Tuning the lattice parameter a of Al (fcc) by share of Al replaced by In

At which share of Al replaced by In does Al (fcc) have a lattice parameter a of 4.6057 Å, within 0.0300 Å? To be answered by PBEsol calculations in GPAW. Runs are available only at 0, 25, 75 and 100 %.

At 0 %: 4.0234 Å.

Result of the first run is below the target. That run already sat at the limit of the range, so the search can only move one way. 25 % gives 4.2000 Å.

Estimate by straight line: 82 %. Next run at 75 %: 4.5359 Å.

Continue further, to 100 %: 4.6625 Å.

The two neighbouring settings 75 % and 100 % bracket the target of 4.6057 Å, yet both results are outside the tolerance, so the search stops here. Nearest result: 4.6625 Å, for 100 %. Linear estimate of where the target would be reached: 89 %.